The search covers 10 crystals that contain gallium and stops at one whose transverse speed of sound is 2.7 km/s, within 0.1 km/s. Calculations use MACE-MPA-0 in MACE 0.3.16, one candidate per run. Earlier calculations provide the volume per atom for the candidates as follows.

```
candidate       structure  volume per atom (Å³)
Mn3Ga2Co6Si        I4/mmm                11.559
Al3Ga2As4P           Imm2                22.950
Ga3InB2P6              C2                18.069
AlGa3Sb3As             Cm                28.230
Ga2PN                P3m1                16.102
Ga2In2SbAs2P         Pmm2                27.294
NaLi2Ga3Se3S3        P31m                18.994
Sc2GaIn3Cu6O12      P-31m                13.451
MgZnAl2Ga2O8         Imm2                10.259
Ga3InO6                R3                10.733
```

Among crystals that contain gallium, a larger volume per atom mostly goes with a lower transverse speed of sound, according to earlier results. This guides the choice of candidates.

The first run, for NaLi2Ga3Se3S3, yields a transverse speed of sound of 2.2 km/s.

With the value too low, Sc2GaIn3Cu6O12 follows, with a smaller volume per atom of 13.451 Å³. It yields 2.7 km/s.

The result is close enough to the target, and the search stops at this crystal.